**The biaxial strain in the (10-10) plane that gives BN (wurtzite) a chosen minimum direct gap**

For BN (wurtzite), the minimum direct gap depends on biaxial strain in the (10-10) plane. The aim is a value of 9.88 eV, within 0.01 eV. The calculations are done with HSE06+D3(BJ) in VASP. A separate method was used for the structures. They were relaxed with PBEsol first. The settings at which a calculation may be performed are restricted to 0, +0.5, +1 and +1.5 %.

The first run is at +1.5 %. It gives 9.79 eV.

The first run used a setting at one end of the range. Its result was too low. Only settings on one side remain. The next run uses +0.5 %. It gives 9.93 eV.

Draw a straight line through the last two results. It meets the target near +0.86 %. The closest setting is +1 %, which gives 9.88 eV.

This result is within the tolerance. In total the search used three runs.

The table shows each run in turn. The first row is the first run made.

```json
[
  {"strain (%)": 1.5, "minimum direct gap (eV)": 9.79},
  {"strain (%)": 0.5, "minimum direct gap (eV)": 9.93},
  {"strain (%)": 1, "minimum direct gap (eV)": 9.88}
]
```